Finding the strain along [100] under uniaxial stress at which Nb6C5 (C2/m) attains a chosen transverse strain

This section concerns the strain along [100] under uniaxial stress needed for the transverse strain of Nb6C5 (C2/m) to reach -0.284 %, within a tolerance of 0.060 %. I ran PBE calculations in SIESTA at successive settings. Calculations can be carried out only at the following settings: -2.4, -1.2, +1.2 and +2.4 %.

I started the search at -2.4 %, which gave 0.585 %. Given that a crystal that is stretched in one direction usually shrinks across it, and that the value so far was too high, the appropriate next setting was -1.2 %. At this setting I found 0.285 %.

A linear estimate from the last two runs places the target near +1.1 %. I therefore ran at +1.2 %, the closest setting available, and obtained -0.274 %. With this value inside the tolerance, I stopped the search after three runs in total.